### Searching crystals of three elements for a wanted density

We looked for a crystal among 8 crystals of three elements whose density is 3.97 g/cm³, with a tolerance of 0.20 g/cm³. Each candidate was calculated in turn with HSE06+D3 in VASP 6.6.1. For every candidate the mean atomic mass is already known, and we list it here.

| candidate | structure | mean atomic mass (u) |
|---|---|---|
| BiSb3S8 | Cm | 69 |
| SiSeS | P2/m | 46 |
| Zr3SeS5 | R3 | 57 |
| Bi4As2Se3 | P-3m1 | 136 |
| ZrSeS | P1 | 67 |
| WMoS4 | Cm | 68 |
| Bi4Sb2Se3 | P-3m1 | 146 |
| H7C11N | P2_1/c | 8 |

Our choice was guided by earlier results for crystals of three elements, where those with a higher mean atomic mass mostly also have a higher density.

The first candidate is Bi4Sb2Se3, and its density comes out as 8.10 g/cm³. The value is above the target, so we picked ZrSeS, which has a lower mean atomic mass (67 u). Its result is 4.54 g/cm³. A straight line through the last two results puts the target at a mean atomic mass of about 54 u. Of the candidates left, Zr3SeS5 comes nearest (57 u), and it gives 3.99 g/cm³. This crystal fits the target of 3.97 g/cm³, and the search ends after three runs.